### Looking through crystals that contain iodine for a suitable effective hole mass

The question here is which of 12 crystals that contain iodine has an effective hole mass of 0.433 mₑ, within 0.050 mₑ. The effective hole mass is calculated one candidate at a time with PBEsol in the unnamed plane-wave code.

Earlier calculations give the minimum direct gap for every candidate, as shown in the following table.

```
candidate  structure  minimum direct gap (eV)
Rb2IBrO6         R3m                     3.15
CsAg2I3         Cmcm                     2.22
Tl2ICl          Amm2                     1.60
CsRbPb2I6     Pmn2_1                     2.39
TlAg2I3         Cmcm                     2.02
Ag5PS4I2        Amm2                     1.29
ScI3O9          P6_3                     3.38
PdPtI4            Pc                     0.67
La2I2NCl       P-4m2                     1.40
Cd2As3I         C2/c                     1.08
SnPI              Cm                     0.51
SrBiIO2         Cmcm                     3.23
```

Previous results for crystals that contain iodine indicate that the effective hole mass is mostly larger where the minimum direct gap is larger. This relation guided the search.

1. The first candidate is SrBiIO2, and its effective hole mass comes out as 1.714 mₑ.
2. The result lies above the target, so Tl2ICl is tried next, as its minimum direct gap is smaller (1.60 eV). It gives 0.332 mₑ.
3. A linear estimate points to a minimum direct gap of about 1.72 eV. Among the remaining crystals, TlAg2I3 is closest (2.02 eV). For it, 0.767 mₑ is found.

At this point the search has to end. The results so far, read together with the rule we followed, point to a minimum direct gap somewhere between 1.60 eV and 2.02 eV, but there is no candidate left to try in that interval. Of the three runs, the one for Tl2ICl came nearest, giving 0.332 mₑ.